Question: at which strain along [001] under uniaxial stress does the density of PtSi (Pnma) reach 12.43 g/cm³, within 0.01 g/cm³? Calculations with PET-OMAD-S in UPET answer it. Runs are possible only at the following settings: -1.6, -0.8, 0, +0.8 and +1.6 %.

First run: 0 %, giving 12.46 g/cm³.

The result so far is too high. As stretching a crystal usually lowers its density, the search moves to +0.8 %, which yields 12.43 g/cm³. This matches the target of 12.43 g/cm³ within the tolerance, so the search ends after two runs.